We look among 12 crystals of space group Pmmm for one whose density of states near the Fermi level is 0.77 states/eV per atom, to within 0.02 states/eV per atom. Each candidate is calculated separately with r2SCAN in VASP 6.6.1. All structures were first relaxed with PBE. The calculations here then started from them. For each candidate we already have the mean atomic mass:

| candidate | mean atomic mass (u) |
|---|---|
| SrNiSO | 48.59 |
| Zr2TiNbSi4 | 54.45 |
| MnCo3 | 57.93 |
| Mn2Al4GaNi | 43.28 |
| CuPt3 | 162.20 |
| Ti2TaVSi4 | 55.00 |
| Ga2Fe3Ag3 | 78.82 |
| FeNiAuPt | 126.65 |
| Ta3Al5 | 84.72 |
| Hf2SiGe | 114.42 |
| MnFeNiPt | 91.14 |
| HfTaNb2Si4 | 82.20 |

Earlier results for crystals of space group Pmmm show that those with a higher mean atomic mass mostly have a higher density of states near the Fermi level. That guides the choice here.

1. The first crystal calculated is Hf2SiGe. Result: 0.39 states/eV per atom.
2. Too low, so we go to a higher mean atomic mass: CuPt3 (162.20 u), which gives 1.30 states/eV per atom.
3. On a straight line through the last two points, the target needs a mean atomic mass of roughly 134.37 u. Nearest among those left: FeNiAuPt, at 126.65 u. It gives 0.65 states/eV per atom.

So this is where the search stops. Going by the results so far and the rule we used to pick candidates, the crystal we want should have a mean atomic mass between 126.65 u and 162.20 u. None of the untried candidates falls in that range. The closest we got was FeNiAuPt's, at 0.65 states/eV per atom.